The question is at which pressure the volume per atom of HfWSe2S2 (P3m1) reaches 20.12 Å³, within 0.04 Å³. I answered it with PBE+D3(BJ) calculations in GPAW. Any run would have to use one of 0, 0.5, 1 and 2 GPa.

At 0 GPa, the first result is 20.53 Å³. The current value is too high. The relevant fact here is that pressure lowers the volume per atom. Following it, the next setting is 1 GPa. That run gives 20.10 Å³. That is within the tolerance, so the search stops here. An interpolation between the runs places exactly 20.12 Å³ near 0.953 GPa.